Which of these 14 crystals that contain gallium has a volume per atom of 12.8 Å³, within 0.8 Å³? Each candidate is calculated in turn, with MACE-MPA-0+D3(BJ) in MACE 0.3.16.

Known beforehand: the mean atomic mass of every candidate.

\begin{tabular}{lrr}
\hline
candidate & structure & mean atomic mass (u) \\
\hline
Al4GaN5 & Imm2 & 25 \\
Al2GaInP4 & P-42m & 45 \\
Ga2In6Te3Se5 & Pm & 100 \\
Al2Ga3As5 & R3m & 64 \\
GaInSeS & P6\_3mc & 74 \\
GaInO3 & Cmc2\_1 & 47 \\
NaGa2AgBr8 & Amm2 & 76 \\
Ga2BiN3 & P3m1 & 65 \\
GaCuI4 & P2/m & 107 \\
GaInO3 & Cm & 47 \\
GaAlSb2 & Pmn2\_1 & 85 \\
AlGaSbAs & P3m1 & 73 \\
Ga2O3 & Cmcm & 37 \\
Al2GaSbAsP & P1 & 59 \\
\hline
\end{tabular}

Earlier data on crystals that contain gallium help here. Those with a higher mean atomic mass tend to have a larger volume per atom. So the mean atomic mass points to the next candidate.

Al4GaN5 is calculated first. It gives 10.6 Å³.

The value falls short. The choice moves to a higher mean atomic mass: Ga2O3, at 37 u. It gives 9.4 Å³.

The result for Ga2O3 moved away from the target. This goes against the rule of thumb. So the mean atomic mass is not all that counts. The search goes on. Since the result is too low, the next candidate has a higher mean atomic mass. This is GaInO3 (Cmc2_1), with 47 u. Its result: 12.8 Å³.

The result is within the tolerance. The search ends with this crystal.